The aim is to find, among 10 crystals of space group R-3m, a crystal with a density of 1.62 g/cm³, accepted within 0.30 g/cm³. Each candidate is calculated separately with PBE, using the unnamed code.

The search is guided by the mean atomic mass, which is known for each candidate and listed here.

\begin{tabular}{lr}
\hline
candidate & mean atomic mass (u) \\
\hline
H3C2 & 5.4 \\
WSe2 & 113.9 \\
LaScAs2 & 83.4 \\
Mg2Zn3O & 43.5 \\
Mo4C3 & 60.0 \\
Zn & 65.4 \\
Mg & 24.3 \\
Ta2C & 124.6 \\
SiF & 23.5 \\
Zn2CdTe3 & 104.3 \\
\hline
\end{tabular}

Previous results for crystals of space group R-3m point to a common trend, in which candidates with a higher mean atomic mass mostly have a higher density. This trend is used to pick the next candidate. The first calculation is for Zn2CdTe3. Its density comes out as 5.80 g/cm³. The last result exceeds the target, so Mo4C3 is calculated next, with a lower mean atomic mass of 60.0 u. It gives 8.72 g/cm³. The calculation for Mo4C3 did not follow the rule of thumb and moved away from the target. This means the mean atomic mass does not account for everything, and further candidates are tried. Since the value is too high, a candidate with a lower mean atomic mass is chosen next. This is SiF, whose mean atomic mass is 23.5 u, and its result is 3.23 g/cm³. By a straight line through the two latest results, the target lies near a mean atomic mass of 12.8 u. So next is H3C2, at 5.4 u: 1.39 g/cm³. That meets the target of 1.62 g/cm³ within the tolerance, and the search stops after four runs.